We wanted to find the strain along [100] under uniaxial stress at which ZrHf2TiN4 (C2/m) had a uniaxial stress of −7.1 GPa, give or take 0.7 GPa. For that we ran PBEsol in SIESTA. Only the settings -2, -1, +1 and +2 % are admissible for the calculations.

Our first try was at −1 %, which came out at −3.6 GPa. At this point the value was too high. We knew that more stretching needs more tensile stress, so we moved to −2 %, which gave −7.3 GPa. This was close enough to −7.1 GPa, so no further runs were needed. Interpolated between the runs, the exact value of −7.1 GPa sat at about −1.95 %.